This section determines, by PBEsol calculations in VASP 6.6.1, the share of S replaced by Se that brings the lattice parameter c of Li3SbS3 (R-3) to 19.729 Å within 0.040 Å. The set of permitted settings is restricted to 0, 16.7, 50, 83.3 and 100 %.

At 50 % the calculation yields 19.455 Å. The value falls short of the target, and the direction of the dependence is not yet known. A second run at 100 % gives 19.857 Å. The linear estimate based on the last two runs is 84 %. At 83.3 %, the nearest setting available, the result is 19.727 Å. The deviation from 19.729 Å is within the tolerance. The search is complete after three runs.